The minimum direct gap of AlBN2 (P-6m2) as a function of pressure, with a search for a target value

At which pressure does the minimum direct gap of AlBN2 (P-6m2) reach 2.24 eV, within 0.01 eV? I answer this with PBE+D3(BJ) calculations in GPAW 26.7.0. Only the settings 0, 0.5, 1, 1.5 and 2 GPa can be calculated here.

My first run is at 0 GPa and yields 2.29 eV. At the extreme setting used first, the computed value is too high. The remaining settings lie on a single side, and 0.5 GPa is taken next. It gives 2.25 eV. That is close enough to the target of 2.24 eV, and the search ends here.